The question addressed here is at which strain along [001] under uniaxial stress the band gap of YSc2Ga2N5 (Imm2) equals 1.280 eV to within 0.004 eV. Calculations with r2SCAN in the unnamed code are used to answer it. The available runs are restricted to the settings -1.6, -0.8, 0, +0.8 and +1.6 %.

The initial run is made at 0 % and gives 1.256 eV. This is below the target, and a single run does not show in which direction to move. A second run is therefore made at -0.8 %. It gives 1.282 eV. This meets the target within the tolerance, and the search is concluded.